### Screening sheets that contain tin for a given minimum direct gap

Search over 11 sheets that contain tin for a minimum direct gap of 4.883 eV, to within 0.200 eV. Calculations: r2SCAN+D3(BJ) in VASP, one crystal at a time. Table of mean nearest-neighbour distances for the candidates, taken from earlier calculations:

```
candidate                  form  mean nearest-neighbour distance (Å)
SnSe2      parallel, Se over Sn                                2.711
TiSn2Se6               2 layers                                2.632
HfSnS4                 2 layers                                2.542
SnF4               single layer                                1.950
BaSnF4             single layer                                2.323
GeSnSe4            single layer                                2.597
ZnSnTe2    parallel, Te over Zn                                2.706
ZrSn2S6                2 layers                                2.560
TiSn2S6            single layer                                2.499
CdSnS2                 2 layers                                2.540
Hf2SnS6            single layer                                2.521
```

Past results for sheets that contain tin: where the mean nearest-neighbour distance is larger, the minimum direct gap is mostly smaller. Choosing candidates on that basis.

1. The first crystal calculated is SnSe2, giving 1.188 eV.
2. Since the last result is too low, tried TiSn2S6 (a smaller mean nearest-neighbour distance, 2.499 Å) and got 1.239 eV.
3. Result below target. Next candidate SnF4, whose mean nearest-neighbour distance of 1.950 Å is smaller. It gives 5.106 eV.
4. The value is too high, so the next pick has a larger mean nearest-neighbour distance. BaSnF4, with 2.323 Å, gives 4.997 eV.

Match found: this is the crystal that was looked for. Search closed.